# Finding the right density among crystals that contain scandium

The task: among 15 crystals that contain scandium, find one whose density is 4.161 g/cm³, within 0.100 g/cm³. We run MACE-MPA-0 in MACE 0.3.16 for one crystal at a time.

The table below gives the known mean atomic mass of each candidate.

| candidate | structure | mean atomic mass (u) |
|---|---|---|
| YScN2 | I4_1/amd | 40.47 |
| ScCu3S3 | R-3 | 47.40 |
| YScAl2O6 | P-3m1 | 28.38 |
| Sc2VN3 | P-3m1 | 30.48 |
| KLaScTaO6 | P4mm | 49.99 |
| ScNbSi2O8 | I-4m2 | 26.84 |
| ScAl5Ag6O12 | P-31m | 42.46 |
| ScAl2GaN4 | Pm | 28.08 |
| Y2Sc3N5 | Immm | 38.27 |
| Sc2Ga3InN6 | Pm | 41.50 |
| Sc4O | Pm-3m | 39.16 |
| Sc2PtSnO6 | P-6m2 | 49.97 |
| ScAgS2 | R-3m | 54.24 |
| Sc2AlGa2N5 | R3m | 32.64 |
| Sc3NO3 | R-3m | 28.12 |

We can lean on earlier results for crystals that contain scandium. In those, crystals with a higher mean atomic mass mostly had a higher density. The choice follows this trend.

We begin with Y2Sc3N5 and get 4.934 g/cm³. This is too high, so we go to a crystal with a lower mean atomic mass. That is Sc2AlGa2N5, with 32.64 u. Its result is 5.324 g/cm³. The rule of thumb fails for Sc2AlGa2N5. Its result is further from the target. Other things matter besides the mean atomic mass. We go on. We are above the target. So we look for a lower mean atomic mass. ScNbSi2O8, at 26.84 u, gives 4.112 g/cm³. That is close enough to 4.161 g/cm³. This crystal is the one we wanted.